Using UPET with PET-MAD-S 1.6, we calculate the shear modulus of 11 crystals of space group Cm, one at a time, until one reaches 50 GPa within 3 GPa. From earlier calculations, the candidates have the following values of mean nearest-neighbour distance.

```
candidate    mean nearest-neighbour distance (Å)
AlGa3Sb2N2                                  2.12
AlIn5As2P4                                  2.51
Cs6ZnSnS6                                   2.80
YAl3Ga2N6                                   1.92
Al2Ga5InAs8                                 2.46
In4SbAsP2                                   2.60
ZnCd3Se4                                    2.56
TiWCN                                       2.12
Sc4AsN3                                     2.16
AlIn3B2P6                                   2.18
Mg2Cd4Te5S                                  2.69
```

Since earlier results for crystals of space group Cm mostly pair a larger mean nearest-neighbour distance with a lower shear modulus, we choose candidates accordingly. Our first calculation, for AlIn5As2P4, yields 30 GPa. The result is below the target. Next is Al2Ga5InAs8, with a smaller mean nearest-neighbour distance of 2.46 Å, giving 38 GPa. The value is too low, and AlIn3B2P6, having a smaller mean nearest-neighbour distance of 2.18 Å, is therefore examined. It gives 49 GPa. That matches the target of 50 GPa, so this is the crystal sought.